Finding a crystal with a specified formation energy among crystals of space group C2/m

A formation energy of -2.54 eV/atom, with a tolerance of 0.10 eV/atom, is to be found among 10 crystals of space group C2/m. Each candidate is calculated separately with LDA in VASP 6.6.1. Earlier calculations provide volume per atom for all candidates, as summarised below.

| candidate | volume per atom (Å³) |
|---|---|
| HfSn3O8 | 12.00 |
| WMoSi4 | 13.20 |
| Zr5Te2Se2 | 22.25 |
| La2LuAlO6 | 12.28 |
| Sb4Te5Se | 30.02 |
| Si5C | 16.22 |
| TaNbV2O8 | 10.56 |
| LaMg2TaO6 | 13.03 |
| Hf6C5 | 13.10 |
| MgSn2O4 | 12.97 |

The choice was guided by a trend seen in earlier results for crystals of space group C2/m: a larger volume per atom mostly comes with a higher formation energy.

Starting with Hf6C5, a value of -1.00 eV/atom is found. As the result is above the target, TaNbV2O8 was chosen next for its smaller volume per atom (10.56 Å³). This gives -2.91 eV/atom. Taking the last two results as a straight line, the target corresponds to a volume per atom of roughly 11.05 Å³. HfSn3O8 (12.00 Å³) is the nearest remaining candidate, and -2.51 eV/atom is obtained for it. With the target of -2.54 eV/atom matched within tolerance, the search ends at this crystal after three runs.